I tried to identify which of 10 crystals of space group Pmm2 that contain phosphorus has a minimum optical phonon frequency matching 29.5 cm⁻¹ within 2.0 cm⁻¹. For this I ran LDA calculations in VASP 6.6.1, one candidate at a time.

From earlier calculations, I already knew the mean nearest-neighbour distance of each candidate. These values are listed here:

<table>
<tr><th>candidate</th><th>mean nearest-neighbour distance (Å)</th></tr>
<tr><td>Al2B2PN3</td><td>1.727</td></tr>
<tr><td>AlGa3SbP3</td><td>2.390</td></tr>
<tr><td>AlGaAsP</td><td>2.377</td></tr>
<tr><td>Al4AsP3</td><td>2.367</td></tr>
<tr><td>AlTlAsP</td><td>2.450</td></tr>
<tr><td>Al6Sb2As3P</td><td>2.484</td></tr>
<tr><td>In6Sb2As3P</td><td>2.647</td></tr>
<tr><td>Ga4AsP3</td><td>2.346</td></tr>
<tr><td>Al2Ga2PN3</td><td>1.971</td></tr>
<tr><td>In4AsP3</td><td>2.536</td></tr>
</table>

I chose the next candidate based on earlier results for crystals of space group Pmm2 that contain phosphorus, where a larger mean nearest-neighbour distance usually comes with a lower minimum optical phonon frequency.

I began the search with AlGa3SbP3 and obtained 60.7 cm⁻¹. This was too high, so I chose a crystal with a larger mean nearest-neighbour distance next: In6Sb2As3P, whose mean nearest-neighbour distance is 2.647 Å. It gave 29.0 cm⁻¹. This crystal matches the target of 29.5 cm⁻¹ within the tolerance, which ended my search.